## Finding the biaxial strain in the (0001) plane that gives Na3I2Br (P-3m1) the density we want

To find the biaxial strain in the (0001) plane at which the density of Na3I2Br (P-3m1) comes to 3.54 g/cm³ (within 0.01 g/cm³), I did a series of PET-OMAD-S calculations with UPET 0.3.1. Keep in mind that the calculations can only be done at 0, +1, +2 and +3 %.

The run at 0 % came first, with 3.65 g/cm³. With the current value too high, and given that stretching a crystal usually lowers its density, the sensible next step was +1 %. It produced 3.61 g/cm³. Drawing a straight line through the last two results puts the target near +2.7 %, so I went to the closest setting, +3 %, and got 3.54 g/cm³. The target is met at +3 %, with 3.54 g/cm³, and the search took three runs.